This example searches among 13 crystals that contain lithium. The goal is a formation energy of −2.531 eV/atom, within 0.100 eV/atom. Each run calculates one candidate with PBE in VASP 6.6.1. The table lists the mean nearest-neighbour distance for each candidate. These values come from earlier calculations.

| candidate | structure | mean nearest-neighbour distance (Å) |
|---|---|---|
| Li2NbPO6 | R3 | 1.8196 |
| Li7Sn2 | Cmmm | 2.7397 |
| Li2FeCo3O8 | R3m | 1.8738 |
| Li2SiO3 | Cmc2_1 | 1.7365 |
| LiGaTe2 | I-42d | 2.6904 |
| Li2FeOsN6 | R-3 | 1.9137 |
| Li2WSnO6 | R3 | 1.9590 |
| Li3SbO4 | Pmn2_1 | 1.9376 |
| NaLiPtH4 | I-4m2 | 1.8658 |
| LiBO2 | I-42d | 1.6129 |
| LiZr2AsO6 | P4/mmm | 2.2045 |
| LiBeBi | P6_3/mmc | 2.6916 |
| Li2NiAs2 | Cmcm | 2.5269 |

To choose, we look at earlier results for crystals that contain lithium. There, a higher formation energy mostly goes with a larger mean nearest-neighbour distance. First we calculate LiBeBi. This gives 0.022 eV/atom. The value exceeds the target. Next is Li2SiO3, with a smaller mean nearest-neighbour distance, namely 1.7365 Å. The calculation gives −2.559 eV/atom. So this is the crystal we wanted. The search took two runs.